Target mean nearest-neighbour distance: a search over crystals of space group R3m

Which of 13 crystals of space group R3m has a mean nearest-neighbour distance of 1.907 Å, within 0.040 Å? We compute the mean nearest-neighbour distance one candidate at a time with LDA in SIESTA. Candidates and their mean atomic mass, known beforehand:

| candidate | mean atomic mass (u) |
|---|---|
| HfTiCN | 63.1 |
| VGaGe2 | 66.5 |
| InBSbN | 65.3 |
| Mg2AsI | 62.6 |
| Ge2Bi4Te5Se3 | 132.6 |
| ZrTiC | 50.4 |
| In4Te3S3 | 93.8 |
| MgSnSeC | 58.5 |
| AlGaTl2Te2Se2 | 114.8 |
| SiSnC2 | 42.7 |
| GePb9 | 193.7 |
| Si4Ge5Pb | 68.3 |
| Al4TeSe2S | 53.2 |

The choice is guided by earlier results for crystals of space group R3m: where the mean atomic mass is higher, the mean nearest-neighbour distance is mostly larger. The search begins with Al4TeSe2S, at 2.468 Å. Too high. Next is SiSnC2, with the lower mean atomic mass of 42.7 u, giving 1.947 Å. The target, 1.907 Å, is met within tolerance, so the search ends with this crystal after two runs.